Among 14 crystals that contain yttrium, one is sought with an elastic constant C13 of 144.3 GPa, within 3.0 GPa. Since each elastic constant C13 must be calculated with SevenNet-l3i5 in SevenNet, the candidates are taken one by one. Values of the mean nearest-neighbour distance from earlier calculations are available for all candidates and are listed below.

<table>
<tr><th>candidate</th><th>mean nearest-neighbour distance (Å)</th></tr>
<tr><td>YNbSi2O8 (I-4)</td><td>1.7519</td></tr>
<tr><td>Y2ScAlO6 (R-3)</td><td>2.0082</td></tr>
<tr><td>LaLuYScO6 (R3)</td><td>2.1852</td></tr>
<tr><td>Lu2YAlN4 (R3m)</td><td>2.3013</td></tr>
<tr><td>YMg4NbO8 (I-4)</td><td>1.9261</td></tr>
<tr><td>Ce2LuYO6 (P3m1)</td><td>2.3028</td></tr>
<tr><td>YAgTeS (R3m)</td><td>2.8447</td></tr>
<tr><td>Y6ZnAg (P-6m2)</td><td>3.2600</td></tr>
<tr><td>Y2Hf2InN5 (R-3m)</td><td>2.3424</td></tr>
<tr><td>Y2ScGaN4 (I4/mmm)</td><td>2.3219</td></tr>
<tr><td>YAlGa2O6 (R3)</td><td>1.9686</td></tr>
<tr><td>YScAlBiO6 (R3)</td><td>2.0501</td></tr>
<tr><td>Y6O (P-31m)</td><td>2.3366</td></tr>
<tr><td>Y4Sb2S3 (P-6m2)</td><td>2.8363</td></tr>
</table>

In earlier results for crystals that contain yttrium, the mean nearest-neighbour distance and the elastic constant C13 mostly move in opposite directions: a larger mean nearest-neighbour distance goes with a lower elastic constant C13. This is used to select the next candidate.

We begin with Y2ScGaN4, which gives 120.5 GPa. Since the value lies below the target, YScAlBiO6 follows, with its smaller mean nearest-neighbour distance of 2.0501 Å. It yields 90.4 GPa. Against expectation, the result for YScAlBiO6 is further from the target than before. Other factors besides the mean nearest-neighbour distance must play a role. We continue. Since the value lies below the target, YMg4NbO8 follows, with its smaller mean nearest-neighbour distance of 1.9261 Å. It yields 68.6 GPa. The calculation for YMg4NbO8 does not follow the rule of thumb, since it moved away from the target. The mean nearest-neighbour distance alone is therefore not decisive, and the search continues. Since the value lies below the target, YNbSi2O8 follows, with its smaller mean nearest-neighbour distance of 1.7519 Å. It yields 144.9 GPa. With this value the target of 144.3 GPa is met within the tolerance, and this crystal is taken as the one sought.